### Finding the strain along [110] under uniaxial stress that gives BN (zinc blende) a target volume per atom

The question here is at which strain along [110] under uniaxial stress the volume per atom of BN (zinc blende) reaches 5.88 Å³, within 0.01 Å³. We answer it with PBE calculations in VASP 6.6.1. Calculations are possible at -3, -1.5, 0, +1.5 and +3 %, and at no other settings.

To begin, we calculate at 0 %. The result is 5.95 Å³. So far the value is too high, and stretching a crystal usually gives it more volume. That points to -1.5 % as the next setting, and it gives 5.88 Å³. That is close enough to 5.88 Å³, and the search ends after two runs.